Choosing the pressure for a set lattice parameter c in Al3InP4 (Pm)

This search looks for the pressure that gives Al3InP4 (Pm) a lattice parameter c of 6.7658 Å ± 0.0020 Å. The runs are made with PBEsol in GPAW. The available settings are limited to 0, 0.5, 1 and 1.5 GPa.

The search begins at 0 GPa, which gives 6.8082 Å. So far the value is too high. It is known that pressure usually shortens the lattice parameters. This points to 0.5 GPa as the next setting. The result is 6.7941 Å.

A straight line through the last two runs reaches the target near 1.50 GPa. The nearest available setting is 1.5 GPa, which gives 6.7668 Å. This is within the tolerance. The search ends.